Finding the pressure that gives Li2HfF6 (P-31m) the wanted minimum direct gap

Using HSE06 in VASP, I search for the pressure at which the minimum direct gap of Li2HfF6 (P-31m) equals 10.165 eV, within 0.004 eV. The settings at which I am able to carry out runs are 0, 3, 6 and 9 GPa.

I begin at 0 GPa, which gives 10.075 eV. At the extreme setting I started from, the result was too low. With just one direction left open, 6 GPa is next, and it gives 10.135 eV. A linear estimate based on the last two runs gives about 9.0 GPa. Since 9 GPa is the nearest setting available, I run it and find 10.163 eV. The result is close enough to the target, so I end the search after three runs.